Finding the pressure that gives Lu2Sc2Si3 (P-6m2) a chosen density of states near the Fermi level

Calculations with WC in SIESTA are used to find the pressure at which the density of states near the Fermi level of Lu2Sc2Si3 (P-6m2) comes to 0.61 states/eV per atom, within 0.01 states/eV per atom. Structural relaxation had been done earlier, with PBEsol. Only the settings 0, 2, 4, 6 and 8 GPa are available for runs.

A first run is made at 0 GPa. It gives 0.72 states/eV per atom.

The first run used a setting at one end of the available range, and its result was too high. Only settings on one side of it remain, so the next run uses 4 GPa, which gives 0.64 states/eV per atom.

Drawing a straight line through the two latest points puts the target at roughly 5.5 GPa. At 6 GPa, the nearest available setting, the result is 0.61 states/eV per atom.

The target, 0.61 states/eV per atom, is reached within the tolerance, so the search ends.